**Finding the share of S replaced by Te at which CaS (rock salt) reaches a target bulk modulus**

The task is to find the share of S replaced by Te at which CaS (rock salt) has a bulk modulus of 53.6 GPa, to within 1.0 GPa. Each run uses PBEsol in Quantum ESPRESSO. Runs can only be done at 0, 25, 50 and 100 %. Nothing in between is available.

The search begins at 100 %, with a result of 40.7 GPa.

Run 1 was at an end of the available range. The value was too low. The search continues on the one remaining side. Setting 50 % gives 48.0 GPa.

From a linear estimate through the last two points, the target lies near 12 %. The closest available setting, 0 %, yields 61.8 GPa.

The linear estimate from the last two runs puts the target near 30 %. We run at 25 %, the closest setting, and obtain 53.7 GPa.

That is close enough to the target of 53.6 GPa, so the search stops here after four runs.